This section describes a search among 13 crystals of space group C2/c that contain oxygen for a maximum zone-centre phonon frequency without LO shift of 461 cm⁻¹, allowing 30 cm⁻¹. Candidates are calculated one at a time with MACE-MPA-0 in MACE 0.3.16.

Before the search begins, the mean atomic mass is known for all candidates. The values are listed below.

<table>
<tr><th>candidate</th><th>mean atomic mass (u)</th></tr>
<tr><td>AlCuSi2O6</td><td>24.27</td></tr>
<tr><td>MgRuO3</td><td>34.67</td></tr>
<tr><td>Na2TaNbO6</td><td>41.58</td></tr>
<tr><td>NaBiO2</td><td>65.99</td></tr>
<tr><td>NaSbO2</td><td>44.19</td></tr>
<tr><td>Zn3Sb2O8</td><td>43.67</td></tr>
<tr><td>Cs4SnO4</td><td>79.37</td></tr>
<tr><td>ScGaO3</td><td>32.54</td></tr>
<tr><td>SiO2</td><td>20.03</td></tr>
<tr><td>TaNbH2O6</td><td>37.19</td></tr>
<tr><td>LaBiO4</td><td>68.65</td></tr>
<tr><td>CuAg2O3</td><td>54.55</td></tr>
<tr><td>NaMgAlO3</td><td>20.38</td></tr>
</table>

For crystals of space group C2/c that contain oxygen, earlier results indicate that the maximum zone-centre phonon frequency without LO shift is mostly lower where the mean atomic mass is higher. The choice of candidates follows this trend. For NaSbO2, the first candidate, the calculation yields 561 cm⁻¹. This is too high, so the next candidate should have a higher mean atomic mass. We take CuAg2O3, with a mean atomic mass of 54.55 u, and obtain 473 cm⁻¹. This is close enough to the target of 461 cm⁻¹, so this is the crystal we set out to find.